The task is to find a biaxial strain in the (010) plane for CdHg2Te3 (Imm2). At that biaxial strain in the (010) plane, the volume per atom should be 33.8 Å³, within 0.1 Å³. Calculations with PBEsol in VASP answer this. The settings at which a calculation may be performed are restricted to -3, -2, -1 and 0 %.

The first run is at 0 %. It gives 34.5 Å³.

So far the result was too high. It is known that stretching a crystal usually gives it more volume. That pointed to -1 % as the next setting. The run gave 34.1 Å³.

Draw a straight line through the last two results. It meets the target near -1.8 %. The closest setting is -2 %, which gives 33.8 Å³.

The target is 33.8 Å³, and this is within the tolerance. We stop here.